**Finding the biaxial strain in the (0001) plane that gives CdH2O2 (P-3m1) the density we want**

We now use VASP 6.6.1 and PBE+D3(BJ) to find out at what biaxial strain in the (0001) plane the density of CdH2O2 (P-3m1) comes to 4.896 g/cm³, allowing a tolerance of 0.007 g/cm³. We are limited to a fixed set of settings here, namely -2.4, -1.6, -0.8 and 0 %, so no other values can be chosen.

At 0 %, the first run comes out at 4.853 g/cm³. So far the value is too low. Since stretching a crystal usually lowers its density, the next setting to try is -0.8 %, which gives 4.898 g/cm³. The result is close enough to the target value of 4.896 g/cm³, so no further runs are needed. For the record, interpolation between the runs puts exactly 4.896 g/cm³ at about -0.764 %.